Among 11 antimony-doped crystals, the workflow searches for one with a maximum gap near the Fermi level of 0.252 eV within 0.030 eV. The maximum gap near the Fermi level is obtained from rev-vdW-DF2 calculations in Quantum ESPRESSO 7.5, one candidate at a time.

Before the search begins, the distance to the site's neighbours of each candidate is taken from earlier calculations and listed in the table that follows.

\begin{tabular}{lrrr}
\hline
candidate & crystal structure & defect & mean distance to neighbours (Å) \\
\hline
Mo4Te7S & P3m1 & Sb-doped, cell of 36 atoms & 2.8740 \\
PbSe & Cmcm & Sb-doped, cell of 24 atoms & 3.1640 \\
Al8Se7S & Pm & Sb-doped, cell of 32 atoms & 2.6400 \\
SnPb3O4 & P4mm & Sb-doped, cell of 32 atoms & 2.1289 \\
SiSn2S4 & P2\_1/c & Sb-doped, cell of 28 atoms & 2.7031 \\
WMoTeSe3 & P3m1 & Sb-doped, cell of 24 atoms & 2.7090 \\
Mo2SeS3 & P-6m2 & Sb-doped, cell of 36 atoms & 2.8011 \\
W3MoSe8 & P-6m2 & Sb-doped, cell of 36 atoms & 2.7483 \\
Sc4GeTe7 & P-3m1 & Sb-doped, cell of 36 atoms & 2.9665 \\
Mo2Te3Se & Pmm2 & Sb-doped, cell of 24 atoms & 2.7794 \\
Sc2Ge2Te5 & P-3m1 & Sb-doped, cell of 36 atoms & 2.8742 \\
\hline
\end{tabular}

Previous results for antimony-doped crystals point to a common trend, in which candidates with a larger distance to the site's neighbours mostly have a smaller maximum gap near the Fermi level. This trend is used to pick the next candidate.

For the first candidate, Sb-doped Al8Se7S, the calculation gives 0.866 eV. The last result exceeds the target, so Sb-doped Sc4GeTe7 is calculated next, with a larger distance to the site's neighbours of 2.9665 Å. It gives 0.241 eV. That meets the target of 0.252 eV within the tolerance, and the search stops after two runs.